We want to find the biaxial strain in the (001) plane at which NiPdTe4 (P2/m) has an in-plane stress of -1.6 GPa, give or take 0.3 GPa. To get there, we run PBE+D3(BJ) in VASP 6.6.1. We can only run it at -3, -1.5, +1.5 and +3 %, so those are the settings to pick from.

At -3 %, the result is -3.7 GPa.

We know that more stretching needs more tensile stress. With the current value too low, the sensible next step is +1.5 %, and that gives 1.5 GPa.

A straight line through the last two runs hits the target at about -1.2 %. The nearest setting we can use is -1.5 %, which gives -1.7 GPa.

That's within the tolerance of the target, so we can stop here.